The question considered here is which biaxial strain in the (001) plane brings the minimum direct gap of AlGa3P4 (Amm2) to 2.878 eV, to within 0.020 eV. It is answered by calculations in GPAW with PBE0@PBE. The crystal structures used in these calculations had previously been relaxed with PBEsol. Runs were possible at -1.5, -0.75, 0, +0.75 and +1.5 % only, and the discussion below is confined to these settings.

A first run is made at 0 %, yielding 2.916 eV. As the value exceeds the target and the direction of change is not yet known, a second run is carried out at +0.75 %. It gives 2.815 eV. A linear interpolation between the results for 0 % and +0.75 % suggests that the target of 2.878 eV would be reached at approximately +0.28 %. These two settings are neighbours, however, and neither yields a result within the tolerance, so the search ends without a match. The closer of them is 0 %, with 2.916 eV.